## MgZnSeS (R3m): adjusting share of Zn replaced by Cd to reach a target lattice parameter b

At which share of Zn replaced by Cd does the lattice parameter b of MgZnSeS (R3m) reach 4.024 Å, within 0.009 Å? We answer this with PBE calculations in GPAW 26.7.0. We can only run the calculations at 0, 33.3, 66.7 and 100 %.

The search opens with a run at 100 %, which gives 4.213 Å. The value from the first run, made at the extreme setting, is too high. With only one direction left, we take 66.7 % next. The result is 4.154 Å. The last step went the right way but not far enough, so we go further, to 0 %. It gives 4.027 Å. With 4.027 Å at 0 %, the target is met. In total we needed three runs.